Which share of Ti replaced by Zr gives TiSi (Cmmm) a lattice parameter b of 4.38 Å? A result within 0.01 Å counts as a hit. Runs are made with PET-MAD-S 1.6 in UPET. The runs are limited to 0, 6.25, 12.5 and 25 %.

We begin with 0 %. This gives 4.26 Å. The first run used the setting at one end of the range, and its result was too low. Only settings on one side of it are left. The next run uses 12.5 %. It gives 4.33 Å. The last two runs give a linear estimate of about 21.4 %. The nearest available setting is 25 %. There we get 4.38 Å. The tolerance is met. The search took three runs in total.